Using PBEsol in VASP, we look for the pressure that brings the volume per atom of VMoN2 (P4/mmm) to 9.18 Å³, with a tolerance of 0.01 Å³. The available settings are limited to 0, 3, 6 and 9 GPa.

Starting at 0 GPa, the result is 9.25 Å³. Our current value is too high, and pressure lowers the volume per atom. The search therefore moves to 6 GPa, which gives 9.10 Å³. The last two runs, joined by a straight line, put the target at roughly 2.8 GPa. At 3 GPa, the closest setting to that, the result is 9.18 Å³. That is within the tolerance, so the search ends here.